To find out which biaxial strain in the (001) plane gives SrRuO3 (I4/mcm) a density of 6.382 g/cm³, within 0.006 g/cm³, we carry out a series of MACE-MPA-0 calculations in MACE. Calculations are available only at the following settings: -2.4, -1.6, -0.8 and 0 %.

The first run, at 0 %, gives 6.264 g/cm³. With the result too low, we can rely on a simple physical fact: stretching a crystal usually lowers its density. The setting that this suggests next is -0.8 %, and it gives 6.304 g/cm³. The last two runs, joined by a straight line, suggest about -2.36 %. We therefore try -2.4 %, the nearest available setting, which gives 6.384 g/cm³. Since this agrees with 6.382 g/cm³ within the tolerance, the search is complete after three runs.